On the strain along [001] under uniaxial stress required for a prescribed transverse strain of LaBO3 (P2_1/m)

For LaBO3 (P2_1/m), the strain along [001] under uniaxial stress is sought that yields a transverse strain of 0.22 %, with a tolerance of 0.05 %. Answers are obtained from PET-MAD-S 1.6 calculations carried out with UPET. Runs could be performed exclusively at -2, -1, +1 and +2 %, and no intermediate settings were considered.

The search starts at -2 % and returns 0.43 %. The current value is too high. As a crystal that is stretched in one direction usually shrinks across it, the appropriate next setting is +1 %, for which the calculation returned -0.26 %. A straight line through the last two runs reaches the target at approximately -1.1 %. The nearest available setting, -1 %, gives 0.20 %. This falls within the tolerance, and the search is accordingly concluded.